Among 13 crystals that contain sodium, a crystal is sought whose mean nearest-neighbour distance lies within 0.04 Å of 2.92 Å. The mean nearest-neighbour distance is obtained candidate by candidate from MACE-MPA-0 calculations in MACE.

For all candidates the mean atomic mass is available in advance. The values are as follows.

```json
[
  {"candidate": "Na3SbS4", "structure": "I-43m", "mean atomic mass (u)": 39.9},
  {"candidate": "Na6BiSbO8", "structure": "P2", "mean atomic mass (u)": 37.3},
  {"candidate": "NaNbO3", "structure": "Cmcm", "mean atomic mass (u)": 32.8},
  {"candidate": "Na2O", "structure": "antifluorite", "mean atomic mass (u)": 20.7},
  {"candidate": "Na2NbCuO4", "structure": "P-6m2", "mean atomic mass (u)": 33.3},
  {"candidate": "NaBiO2", "structure": "P2_1/m", "mean atomic mass (u)": 66.0},
  {"candidate": "RbNaSe", "structure": "half-Heusler", "mean atomic mass (u)": 62.5},
  {"candidate": "Na2NbVO6", "structure": "Fm-3m", "mean atomic mass (u)": 28.6},
  {"candidate": "Na3Li3Sb2", "structure": "P3m1", "mean atomic mass (u)": 41.7},
  {"candidate": "Na2CeYSe4", "structure": "C2/m", "mean atomic mass (u)": 73.9},
  {"candidate": "NaAg4Bi2", "structure": "R-3m", "mean atomic mass (u)": 124.6},
  {"candidate": "NaTiTa2O6", "structure": "Fm-3m", "mean atomic mass (u)": 52.9},
  {"candidate": "NaFe2S4", "structure": "P2/m", "mean atomic mass (u)": 37.6}
]
```

Earlier results for crystals that contain sodium show that those with a higher mean atomic mass mostly have a larger mean nearest-neighbour distance, and this guides the choice of candidates.

The first candidate is NaNbO3, whose mean nearest-neighbour distance comes out as 2.11 Å.

The last result is too low, so a crystal with a higher mean atomic mass was taken next: Na2CeYSe4, with a mean atomic mass of 73.9 u. It gave 2.95 Å.

As this agrees with the target of 2.92 Å, the crystal in question is the one sought, found after two runs.